### Which pressure yields the wanted density in Rh (fcc)

The goal is the pressure at which Rh (fcc) has a density of 12.72 g/cm³, to within 0.03 g/cm³. Each run uses MEAM in LAMMPS 22 Jul 2025. Only 0, 3, 6 and 12 GPa are open to calculation.

At 0 GPa, the result is 12.46 g/cm³. So far the result is too low. We know that pressure raises the density. That points to 6 GPa, which gives 12.72 g/cm³. The target is 12.72 g/cm³, and this result lies within the tolerance. We stop here.